Which of 12 crystals that contain scandium has a longitudinal speed of sound of 8.0 km/s, within 0.2 km/s? The longitudinal speed of sound is calculated with PET-OMat-S in UPET, one candidate at a time.

Earlier calculations supply the following values of volume per atom:

<table>
<tr><th>candidate</th><th>volume per atom (Å³)</th></tr>
<tr><td>ScTaIn2 (Cmmm)</td><td>20.8</td></tr>
<tr><td>Sc2AgAsSe2 (I-4m2)</td><td>28.3</td></tr>
<tr><td>ScInN2 (C2/m)</td><td>12.3</td></tr>
<tr><td>ScSe (rock salt)</td><td>20.6</td></tr>
<tr><td>Sc3InC (Pm-3m)</td><td>18.9</td></tr>
<tr><td>Sc2Fe17C3 (R-3m)</td><td>11.8</td></tr>
<tr><td>YScIn2N4 (C2)</td><td>13.1</td></tr>
<tr><td>ScAlFe2O6 (R3)</td><td>10.4</td></tr>
<tr><td>Sc2AlInN4 (Cm)</td><td>11.2</td></tr>
<tr><td>Sc2InN3 (Immm)</td><td>12.0</td></tr>
<tr><td>Sc2GaFe3 (P6_3/mmc)</td><td>14.8</td></tr>
<tr><td>ScAlN2 (P3m1)</td><td>12.6</td></tr>
</table>

For crystals that contain scandium, earlier results link a larger volume per atom to lower values of longitudinal speed of sound in most cases, which guides the choice of candidate.

1. The first candidate is YScIn2N4, with a longitudinal speed of sound of 6.5 km/s.
2. That is too low, so a crystal with a smaller volume per atom comes next: ScAlFe2O6, with 10.4 Å³. It gives 8.3 km/s.
3. A linear estimate from the last two results points to a volume per atom of about 10.9 Å³. The nearest remaining candidate is Sc2AlInN4, at 11.2 Å³, which gives 8.1 km/s.

Being close enough to 8.0 km/s, this crystal ends the search.